Question: at what pressure does the change in volume per atom of Al4Ga2Sb3N3 (P3m1) reach -1.53 %, within 0.10 %? I answered this with rVV10 calculations in the unnamed code. There are no runs outside 0.5, 1, 1.5 and 2 GPa, so intermediate settings cannot be checked.

Starting at 1.5 GPa gives -2.29 %. Below the target, and one run cannot tell which way to move. At 2 GPa: -2.98 %.

A straight line through the last two runs hits the target at about 0.95 GPa. The nearest available setting is 1 GPa, which gives -1.58 %. This meets the target within the tolerance. Total: three runs.